From a set of 14 crystals that contain bismuth, a crystal with a bulk modulus of 105.22 GPa is sought, with a tolerance of 5.00 GPa. The bulk modulus is computed for one candidate at a time using PBE in Quantum ESPRESSO.

For all candidates, the volume per atom has already been calculated. The values are collected below.

```
candidate,volume per atom (Å³)
BiVO4 (Cmmm),13.112
NaLaBiI (P4/mmm),36.263
LuBiO3 (P3m1),14.194
V2MnCoBi2 (R3m),17.645
Au2Bi (cubic Laves),22.023
KBiO3 (cubic perovskite),15.646
GaBiO3 (cubic perovskite),11.857
LaBi (NiAs type),38.247
Al2BiAs (P-4m2),27.995
LaBi (rock salt),36.946
La2AlBiO6 (R-3),14.185
Ga4BiSb3 (P-4m2),30.813
YNiBi (half-Heusler),22.785
Sr2AgAuBi2 (P-6m2),30.825
```

Previous calculations on crystals that contain bismuth show a tendency for the bulk modulus to be lower when the volume per atom is larger. This tendency informs the choice of the next candidate. The first calculation is carried out for Ga4BiSb3 and yields a bulk modulus of 39.91 GPa. The value lies below the target. The search therefore moves to V2MnCoBi2, whose volume per atom of 17.645 Å³ is smaller, and obtains 133.17 GPa. From the last two results, a linear estimate indicates a volume per atom of approximately 21.591 Å³. The next candidate is therefore Au2Bi (22.023 Å³), with the result 102.83 GPa. This crystal is therefore the one sought, and the search ends after three runs.